The biaxial strain in the (100) plane at which Ni2SiGe (P2_1/m) attains a mean nearest-neighbour distance of 2.2929 Å, within 0.0005 Å, is sought through calculations with PBEsol in Quantum ESPRESSO 7.5. The computed data cover only the settings -1.6, -0.8, 0, +0.8 and +1.6 %.

A first calculation at 0 % yields 2.2901 Å. With the current value too low, the search moves to +1.6 %, because stretching a crystal usually moves its atoms apart. This setting gives 2.2976 Å.

A straight line through the last two runs reaches the target at about +0.60 %, and the nearest available setting, +0.8 %, gives 2.2930 Å. The target of 2.2929 Å is thus met within the tolerance.